The task is set for PtS2 (CdI2 type). At which share of S replaced by Sb does its lattice parameter a come to 3.62 Å, within 0.01 Å? Calculations with vdW-DF3-opt2 in Quantum ESPRESSO are used to answer this. Only the settings 0, 2.78, 5.56 and 8.33 % are available for runs.

A first run at 8.33 % gives 3.64 Å. Too high a value was returned by the first run. That run had been made at an extreme setting. For this reason the remaining candidates all lie on one side, and 2.78 % is taken next. The result is 3.60 Å. From a linear estimate, the target is expected near 5.6 %. So 5.56 % is used, as the closest setting. The result is 3.62 Å. The tolerance is met, so no further runs are needed.